Among crystals of three elements: a crystal with a target density

The search is among 11 crystals of three elements. The target is a density of 5.46 g/cm³, within 0.50 g/cm³. Calculations are made singly, with PET-OMAD-S in UPET.

The candidates are listed below, with their known mean atomic mass.

```
candidate  structure  mean atomic mass (u)
TaWC2           Imma                    97
Mg2CdO3         C2/m                    35
Zr3TaC4        Pm-3m                    63
GePb4C5          R3m                    96
HfTi3N4         Cmmm                    47
TaPt2W5        P-4m2                   186
InB5P6            Cm                    30
CaMg3S4        Pm-3m                    30
Zr3VC4          Cmmm                    47
MgZn2Te3        P3m1                    90
Sc2AlN3       Cmc2_1                    26
```

Among crystals of three elements, a higher mean atomic mass has mostly been found together with a higher density. The choice of candidates is guided by this.

The first choice is InB5P6, with a result of 3.67 g/cm³.

The result is too low. A higher mean atomic mass is therefore sought. HfTi3N4 is chosen (47 u), and it gives 7.96 g/cm³.

A straight line through the last two results puts the target at a mean atomic mass of about 37 u. Of the crystals left, Mg2CdO3 comes nearest, with 35 u. It gives 5.43 g/cm³.

The crystal sought has therefore been found.